## Adjusting strain along [100] under uniaxial stress to reach a target mean nearest-neighbour distance in Mg2SeS (P-4m2)

Calculations at the LDA level in SIESTA are used here to find at which strain along [100] under uniaxial stress the mean nearest-neighbour distance of Mg2SeS (P-4m2) equals 2.470 Å, within 0.001 Å. The available settings are -3, -2, -1 and 0 %, and runs at settings in between are not possible.

Starting at 0 %, the calculation gives 2.477 Å.

The value so far is too high. Because stretching a crystal usually moves its atoms apart, the next run uses -2 %, which gives 2.470 Å. The search is complete after two runs, since the value meets the tolerance.